Calculations with PBE in Quantum ESPRESSO are used to find which of 11 crystals of space group P4/mmm that contain oxygen has a degree of spin polarisation near the Fermi level of 59.8 %, within 3.0 %. They are made for one candidate at a time. All crystal structures were first relaxed with a different method, namely PBEsol, and then used in these calculations.

The following table lists the known mean atomic mass of every candidate.

| candidate | mean atomic mass (u) |
|---|---|
| AlRuBi2O6 | 64.2 |
| La2AlRuO6 | 50.2 |
| FeCoO2 | 36.7 |
| La2FeSiO6 | 45.8 |
| La2MnSiO6 | 45.7 |
| HfVCu2O4 | 52.6 |
| Li2HfVO4 | 38.4 |
| TiRuBi2O6 | 66.3 |
| KLaRu2O6 | 47.6 |
| La2CoSiO6 | 46.1 |
| Ba2TaFeO6 | 60.7 |

The choice is guided by what earlier results show for crystals of space group P4/mmm that contain oxygen: a higher mean atomic mass usually comes with a lower degree of spin polarisation near the Fermi level. We begin with La2AlRuO6 and obtain 19.7 %. Since the value is too low, the next candidate is Li2HfVO4, with a lower mean atomic mass of 38.4 u. Its result is 48.5 %. The result lies below the target. We therefore turn to a crystal with a lower mean atomic mass, namely FeCoO2 (36.7 u), and obtain 87.8 %. At this point the search ends without a match. The results so far, together with the rule that guided the search, indicate that the crystal we want should have a mean atomic mass between 36.7 u and 38.4 u. None of the untried candidates falls in that range. The closest result came from Li2HfVO4, at 48.5 %.